Among 10 crystals that contain germanium, we look for one with a minimum direct gap of 0.8 eV, to within 0.2 eV. Each candidate is calculated in turn with HSEsol, using VASP. For the structures themselves we relied on a previous relaxation with r2SCAN.

The mean atomic mass is already known for each candidate, as listed below.

```json
[
  {"candidate": "GeC", "structure": "P6_3mc", "mean atomic mass (u)": 42.32},
  {"candidate": "Si5Ge", "structure": "P3m1", "mean atomic mass (u)": 35.51},
  {"candidate": "SiGeO4", "structure": "P2_1", "mean atomic mass (u)": 27.45},
  {"candidate": "Ti2SiGeO8", "structure": "C2/m", "mean atomic mass (u)": 27.04},
  {"candidate": "GePbP2", "structure": "I-42d", "mean atomic mass (u)": 85.44},
  {"candidate": "ZrHf2GeO8", "structure": "Cmmm", "mean atomic mass (u)": 54.07},
  {"candidate": "La2SiGeO7", "structure": "Cm", "mean atomic mass (u)": 44.59},
  {"candidate": "Mg2SiGeN4", "structure": "Pc", "mean atomic mass (u)": 25.67},
  {"candidate": "Ge3Te2Se", "structure": "C2/m", "mean atomic mass (u)": 92.01},
  {"candidate": "Si3Ge", "structure": "Pmma", "mean atomic mass (u)": 39.22}
]
```

In earlier results for crystals that contain germanium, the mean atomic mass and the minimum direct gap mostly move in opposite directions: a higher mean atomic mass tends to come with a smaller minimum direct gap. This informs which candidate we take.

The first candidate is Mg2SiGeN4, and its minimum direct gap comes out as 5.1 eV. Too high. The next candidate, GePbP2, has a higher mean atomic mass of 85.44 u and gives 0.4 eV. Too low. The next candidate, ZrHf2GeO8, has a lower mean atomic mass of 54.07 u and gives 4.1 eV. The search closes here without finding the crystal. From what we have computed, and from the rule that steered us, its mean atomic mass ought to lie between 54.07 u and 85.44 u. There is, however, no remaining candidate in that range. Of everything tried, GePbP2 came closest, with 0.4 eV.